A search by minimum direct gap among crystals that contain germanium

Which of 9 crystals that contain germanium has a minimum direct gap of 4.7 eV, within 0.2 eV? We calculate the minimum direct gap with HSE06 in VASP, one candidate at a time. A relaxation with r2SCAN precedes these calculations and supplies the structures. The table below lists the mean atomic mass of each candidate, which is already known:

<table>
<tr><th>candidate</th><th>structure</th><th>mean atomic mass (u)</th></tr>
<tr><td>Ge2SiN4</td><td>P2_1/m</td><td>32.8</td></tr>
<tr><td>ScGe2SbTe5</td><td>Cm</td><td>105.6</td></tr>
<tr><td>TaIrGe</td><td>half-Heusler</td><td>148.6</td></tr>
<tr><td>Ge7Sn5</td><td>C2</td><td>91.8</td></tr>
<tr><td>GeC2O6</td><td>C222</td><td>21.4</td></tr>
<tr><td>Si11Ge</td><td>P3m1</td><td>31.8</td></tr>
<tr><td>ZnGeN2</td><td>R3m</td><td>41.5</td></tr>
<tr><td>Ti2GeO6</td><td>C222</td><td>29.4</td></tr>
<tr><td>Ge5SnTeSe5</td><td>P3m1</td><td>83.7</td></tr>
</table>

Among crystals that contain germanium, a higher mean atomic mass mostly goes with a smaller minimum direct gap, as earlier results show. The search uses this to choose its candidates.

The first candidate, ZnGeN2, gives 0.5 eV.

The value falls short, so the search moves to a lower mean atomic mass. GeC2O6, at 21.4 u, returns 6.5 eV.

A straight line through the last two results puts the target at a mean atomic mass of about 27.4 u. Among the crystals left, Ti2GeO6 comes nearest with 29.4 u, and it gives 5.4 eV.

From a straight line through the last two results, the target corresponds to a mean atomic mass of about 34.5 u. Of the crystals left, Ge2SiN4 (32.8 u) fits best and returns 4.6 eV.

This value meets the target of 4.7 eV, so the search has found its crystal.